We search 12 crystals of space group P3m1 that contain selenium for a formation energy of −0.363 eV/atom, within 0.020 eV/atom, calculating one candidate at a time with LDA in CP2K. The mean nearest-neighbour distance of each candidate, known from earlier calculations, is listed below.

| candidate | mean nearest-neighbour distance (Å) |
|---|---|
| HgPb5TeSe5 | 2.89 |
| ZrSnTeSeS2 | 2.64 |
| Sn2TeSeS2 | 2.68 |
| In4Te2SeS | 2.69 |
| Sn4Se3S5 | 2.61 |
| Y5AsTe3Se3 | 2.85 |
| Sb6Te5Se | 2.99 |
| Mg3SiSe | 2.65 |
| MgZn3Se4 | 2.43 |
| Cd2SnTeSe2 | 2.87 |
| Ga4TeSeS2 | 2.41 |
| GaTlSeS | 2.50 |

For crystals of space group P3m1 that contain selenium, earlier results indicate that the formation energy is mostly higher where the mean nearest-neighbour distance is larger. The choice of candidates follows this. A first calculation for Ga4TeSeS2 gives −0.556 eV/atom. This is too low, so a crystal with a larger mean nearest-neighbour distance is next: GaTlSeS, with a mean nearest-neighbour distance of 2.50 Å. It gives −0.377 eV/atom. This crystal satisfies the tolerance and is the one looked for, and the search concludes after two runs.